A screen of crystals of space group P-43m that contain sulfur for a chosen transverse speed of sound

We want to find which of 8 crystals of space group P-43m that contain sulfur has a transverse speed of sound of 4.554 km/s, within 0.100 km/s. We calculate the transverse speed of sound for one candidate at a time with PBEsol in VASP.

The table below lists the mean nearest-neighbour distance for each candidate, taken from earlier calculations.

```
candidate  mean nearest-neighbour distance (Å)
MgZn3S4                                   2.34
Li3NbS4                                   2.36
Mg4Se3S                                   2.51
Be4SO3                                    1.75
Na7LiS4                                   2.75
Zn4Te3S                                   2.47
CdHg3S4                                   2.54
Tl4SnS4                                   2.75
```

Among crystals of space group P-43m that contain sulfur, a larger mean nearest-neighbour distance mostly goes with a lower transverse speed of sound, according to earlier results. This guides which candidate I pick next.

The first candidate is CdHg3S4, and its transverse speed of sound is 1.525 km/s. The value falls short of the target. We therefore try MgZn3S4, which has a smaller mean nearest-neighbour distance of 2.34 Å, and obtain 2.772 km/s. Since the last value is too low, the next candidate is Be4SO3, with a smaller mean nearest-neighbour distance of 1.75 Å. We obtain 6.355 km/s. The search toward the target of 4.554 km/s ends without a match. Based on the results and the rule I follow, the mean nearest-neighbour distance should lie between 1.75 Å and 2.34 Å, but none of the candidates I have not yet tried falls there. The closest value belongs to MgZn3S4: 2.772 km/s.